Among 11 crystals of space group Cc, which has a minimum direct gap of 3.012 eV, within 0.100 eV? To find out, we calculated the minimum direct gap of one candidate at a time with LDA in VASP 6.6.1.

Before the search, the mean atomic mass of each candidate was already available. It is listed below.

| candidate | mean atomic mass (u) |
|---|---|
| Li2SO3 | 15.66 |
| Li2SeO3 | 23.47 |
| HfSnO4 | 60.20 |
| MgCd2Se3 | 81.01 |
| Ag2GeS3 | 64.09 |
| Ga2BP3 | 40.53 |
| Li2TeO3 | 31.58 |
| Au2GeS3 | 93.79 |
| Ga2Te3 | 104.45 |
| Ga2O3 | 37.49 |
| CaSeS | 50.37 |

In earlier results for crystals of space group Cc, the mean atomic mass and the minimum direct gap mostly move in opposite directions, so that a higher mean atomic mass goes with a smaller minimum direct gap. We use this to pick candidates.

Starting with Ga2Te3, we obtain a minimum direct gap of 0.503 eV. The result falls short of the target, which points to a crystal with a lower mean atomic mass. For Ag2GeS3, with 64.09 u, the value is 0.270 eV. Here the rule of thumb does not hold: Ag2GeS3 moves the result away from the target. Other factors besides the mean atomic mass evidently matter, and the search continues. Since the result is too low, we moved to a lower mean atomic mass and calculated Li2SO3 (15.66 u), obtaining 4.840 eV. From the last two results, a straight line suggests a mean atomic mass of about 35.03 u. The nearest candidate still available is Ga2O3, with 37.49 u, and its result is 2.633 eV. The linear estimate based on the last two results is a mean atomic mass of about 33.74 u. We therefore calculated Li2TeO3, whose mean atomic mass of 31.58 u is the closest among those left, and obtained 3.052 eV. This crystal satisfies the target of 3.012 eV, which ends the search.